Among 13 crystals that contain boron, which one has an elastic constant C11 of 120.32 GPa, within 20.00 GPa? To answer this, we calculate the elastic constant C11 with PBE in GPAW, one candidate after another.

Each candidate's formation energy is available from earlier calculations. These values appear in the table that follows.

```
candidate         formation energy (eV/atom)
TaNbB2 (P4/mmm)                        -0.64
VB2 (P6/mmm)                           -0.73
B2PN (P-4m2)                           -0.27
TiB2 (P6/mmm)                          -1.06
Al2BSb2As (P3m1)                        0.04
BP (zinc blende)                       -0.43
ZrTaB2 (R-3m)                          -0.56
AlGaBAs3 (P3m1)                        -0.08
BSb (wurtzite)                          0.36
Nb2BP (P6_3/mmc)                       -0.88
LaB6 (Pm-3m)                           -0.56
YB6 (Pm-3m)                            -0.40
GaB2SbAs2 (P3m1)                        0.16
```

We draw on earlier results for crystals that contain boron. In these, a higher formation energy usually comes with a lower elastic constant C11. The search is guided accordingly.

A first calculation, for BP, gives an elastic constant C11 of 339.61 GPa. The result lies above the target. We therefore turn to a crystal with a higher formation energy: Al2BSb2As, at 0.04 eV/atom. Its value is 117.41 GPa. This crystal meets the requirement, and the search ends.